For ZnCd3Se2S2 (R3m), the biaxial strain in the (11-20) plane giving a mean nearest-neighbour distance of 2.4955 Å, with a tolerance of 0.0020 Å, was searched for. The calculations were carried out at the PBEsol level using VASP 6.6.1. Runs are available at -3, -1.5, 0, +1.5 and +3 % only.

The search was started at 0 %. The result was 2.4894 Å. So far the result is too low. It is known that stretching a crystal usually moves its atoms apart. Accordingly, +3 % is chosen as the next setting, and 2.5121 Å is obtained. The last two results, joined by a straight line, place the target at about +0.8 %. At +1.5 %, the nearest setting available, 2.5004 Å was obtained. Between 0 % and +1.5 %, which are neighbours among the available settings, the target of 2.4955 Å is passed, but neither of their results falls within the tolerance. The result closest to the target is that of +1.5 %, with 2.5004 Å. By a straight line between the two results, the target would be reached at about +0.8 %.